Which of the 13 crystals that contain tellurium reaches an elastic constant C11 of 129.14 GPa, within 3.00 GPa? The candidates are calculated in turn with MACE-MPA-0+D3(BJ), using MACE.

Values of the volume per atom from earlier calculations are available for all candidates and are listed below.

| candidate | structure | volume per atom (Å³) |
|---|---|---|
| HgZnTe2 | R3m | 31.8 |
| As4Te3S3 | R3m | 24.6 |
| Cr2SiGeTe6 | R3 | 26.8 |
| SbAsTeSe2 | R3m | 25.8 |
| In4TeSe2S | R3m | 30.4 |
| ZnBe3Te3S | R3m | 21.4 |
| Y2Te2S | R-3m | 29.4 |
| Zn3CdTe4 | P-43m | 30.2 |
| MoTeSe | P6_3mc | 22.4 |
| CaCu2GeTe4 | I-4 | 30.0 |
| Sn4TeS7 | P3m1 | 23.6 |
| Ga2In2TeSe3 | P3m1 | 27.8 |
| Sc2Te2Se | R3m | 26.6 |

For crystals that contain tellurium, earlier results indicate that a larger volume per atom mostly goes with a lower elastic constant C11, and the choice of candidates is guided by this.

We begin with Zn3CdTe4, which gives 61.69 GPa.

Too low. We move to a smaller volume per atom and take MoTeSe, whose volume per atom is 22.4 Å³. The result is 129.89 GPa.

This crystal is therefore the one that was sought, and the search ends here.